This search looks among 12 crystals that contain bromine for one whose transverse speed of sound is 2.7 km/s within 0.1 km/s, calculating candidates one by one with MACE-MPA-0 in MACE 0.3.16. The volume per atom of each candidate is known from earlier calculations and is listed in the following table.

```
candidate     structure  volume per atom (Å³)
Ba2LiBrO6         Fm-3m                13.586
Ba2NaBrO6         Fm-3m                14.281
Cs2IBr           P4/mmm                46.358
CuAgIBr             R3m                29.604
KScPBr              R3m                27.495
Li2IBr           P4/mmm                24.553
CsSnI2Br         P4/mmm                46.677
CsRb5Br2O2       I4/mmm                35.234
CsBaBr3            Pnma                43.791
Cs4SnPb3Br12      Im-3m                42.921
Cs4CaPb3Br12      Im-3m                42.442
Rb3I2Br           P-3m1                48.474
```

Among crystals that contain bromine, a larger volume per atom has mostly gone with a lower transverse speed of sound in earlier results, which helped direct the search.

The first calculation, for KScPBr, yields 2.5 km/s.

The value falls short of the target, so the next candidate has a smaller volume per atom. This is Li2IBr, with 24.553 Å³, and it gives 1.9 km/s.

The result for Li2IBr runs against the rule of thumb and away from the target, indicating that the volume per atom does not fully determine it. The search proceeds. With the result too low, the search moves to Ba2LiBrO6, whose volume per atom of 13.586 Å³ is smaller, and obtains 2.8 km/s.

Its value matches the target of 2.7 km/s within the tolerance, so this crystal is the one the search was looking for.